The question for K2LaCuCl6 (Fm-3m) is which pressure gives a band gap of 2.242 eV within 0.006 eV. Runs with PBEsol in VASP settle it. The setting can take the values 0, 2, 4, 6 and 8 GPa, and runs at intermediate settings are not possible.

A first run at 8 GPa yields 2.290 eV. Run one was made at the edge of the available settings. Its value was too high, which leaves settings on one side only. Setting 6 GPa comes next and gives 2.271 eV. The last step went the right way but not far enough, so we continue to 4 GPa. It gives 2.246 eV. The result is close enough to 2.242 eV, and no further runs are needed.